**Setting the minimum direct gap of LiCoO2 (R-3m) through the biaxial strain in the (0001) plane**

This workflow searches for the biaxial strain in the (0001) plane that brings the minimum direct gap of LiCoO2 (R-3m) to 3.993 eV (tolerance 0.002 eV). Each run is an mBJ calculation in VASP 6.6.1. The geometries used here were obtained from an earlier relaxation with PBEsol. The workflow supports runs at the following settings only: -1.5, -0.75, 0, +0.75 and +1.5 %.

We start at +0.75 %, which gives 3.931 eV.

Too low. A single run cannot indicate the direction of change, so we try -0.75 % next, which gives 3.987 eV.

The last step went the right way but not far enough, so the next run is at -1.5 %. It gives 3.997 eV.

The workflow reports no suitable setting. The target, 3.993 eV, falls between the results of the adjacent settings -1.5 % and -0.75 %, and neither is within the tolerance. -1.5 % is the closer, giving 3.997 eV. A linear estimate puts the crossing at about -1.20 %.